Question: which of 14 crystals of space group P3m1 that contain selenium has a band gap of 1.645 eV, within 0.040 eV? The band gap is calculated with PBE0@PBE in GPAW, one candidate at a time. Structures: relaxed with PBE+D3(BJ) prior to the calculations reported here.

The following table gives the mean atomic mass, known beforehand, for every candidate.

```
candidate   mean atomic mass (u)
GaIn3Se2S2                    80
Sn4Se5S3                      80
Hf4SeS7                       85
Ga4Se3S                       68
Ga3InSe2S2                    68
Al4SeS3                       35
Mo4Se5S3                      73
Mo2TeSe3                      93
W4Te3Se5                     126
Sn3Se2S4                      71
Sn4SeS7                       65
In4SeS3                       79
AlInSeS                       63
Ga4SeS3                       57
```

The selection uses a trend seen in earlier results for crystals of space group P3m1 that contain selenium: a higher mean atomic mass mostly comes with a smaller band gap.

Starting with Al4SeS3 gives 2.710 eV.

The result is too high. Hf4SeS7, with a higher mean atomic mass of 85 u, follows and gives 1.910 eV.

The straight line through the two latest results reaches the target near a mean atomic mass of 102 u. The nearest candidate left is Mo2TeSe3, at 93 u, which gives 1.654 eV.

This crystal satisfies the tolerance for the target value 1.645 eV, which ends the search after three runs.